### Choosing the strain along [0001] under uniaxial stress that gives ZrHf3C4 (R-3m) a target volume per atom

The strain along [0001] under uniaxial stress is varied until the volume per atom of ZrHf3C4 (R-3m) lies within 0.01 Å³ of 12.66 Å³. The volume per atom is obtained with PBE in Quantum ESPRESSO. Only the settings -2.25, -1.5, -0.75 and 0 % are available for calculation.

The first run, at 0 %, gives 12.71 Å³. The search has so far given a value that is too high. We used the fact that stretching a crystal usually gives it more volume to choose the next setting. That setting is −0.75 %. The result is 12.65 Å³. This result matches the target of 12.66 Å³ within the tolerance. The search ends here, after two runs.